Which of the crystals of space group Imm2 comes closest to the target mean nearest-neighbour distance

Using MACE-MPA-0 in MACE, we searched among 13 crystals of space group Imm2 for one whose mean nearest-neighbour distance is 2.815 Å, allowing a deviation of 0.040 Å, and calculated the candidates one by one.

Below, each candidate appears with its mean atomic mass, which was available from the outset.

| candidate | mean atomic mass (u) |
|---|---|
| YHfFe2Co2 | 82.8 |
| NaNO2 | 17.2 |
| GaIn2BiSb2 | 125.3 |
| Zn2Cd3Te5 | 110.6 |
| Si5Ge4C | 44.3 |
| Cd5TeSeS3 | 86.5 |
| CrMo2CN2 | 47.3 |
| HfSi2GeO8 | 36.3 |
| SrSi6N8 | 24.5 |
| In2WB2 | 87.0 |
| ZrSi2GeO8 | 29.0 |
| TiSi2GeO8 | 25.4 |
| Si3GeO8 | 23.7 |

Since earlier work on crystals of space group Imm2 found that a higher mean atomic mass usually accompanies a larger mean nearest-neighbour distance, the candidates were chosen with this in mind.

We began with Si5Ge4C and obtained a mean nearest-neighbour distance of 2.219 Å.

Since the value lay below the target, the next candidate was In2WB2, which has a higher mean atomic mass of 87.0 u, and its calculation returned 2.063 Å.

The result for In2WB2 moved away from the target, contrary to the rule of thumb, so the mean atomic mass is evidently not all that counts. We continued the search from there. As that fell short of the target, GaIn2BiSb2 followed, a crystal with a higher mean atomic mass (125.3 u), and it gave 2.796 Å.

This is the crystal that was sought, so the search ended here after three runs.